**Selecting a crystal from crystals of space group Cmmm that contain tungsten by its maximum zone-centre phonon frequency without LO shift**

Among 14 crystals of space group Cmmm that contain tungsten, we seek one whose maximum zone-centre phonon frequency without LO shift equals 167 cm⁻¹ within 30 cm⁻¹, evaluating the candidates one after another with PET-MAD-S 1.6 in UPET.

For each candidate, the volume per atom has already been calculated, and these values are collected in the following table.

| candidate | volume per atom (Å³) |
|---|---|
| NbW5 | 16.3 |
| WSiO4 | 9.3 |
| WSiGe | 14.2 |
| CrW2O9 | 14.2 |
| WGeO4 | 10.2 |
| W2MoS9 | 27.3 |
| TaNb3W4 | 17.0 |
| Ti3TaW4 | 16.5 |
| W2MoO9 | 14.9 |
| InWO4 | 11.9 |
| W2MoSe9 | 31.5 |
| TaW | 16.9 |
| W2TeO9 | 14.8 |
| WMoSi4 | 13.3 |

Earlier results for crystals of space group Cmmm that contain tungsten show that those with a larger volume per atom mostly have a lower maximum zone-centre phonon frequency without LO shift, and this guided the choice of candidates.

1. The first calculation, for WSiGe, yields 393 cm⁻¹.
2. The result is above the target, so TaNb3W4, with a larger volume per atom of 17.0 Å³, is calculated next and gives 192 cm⁻¹.

That places it within the tolerance, and the search concludes after two runs.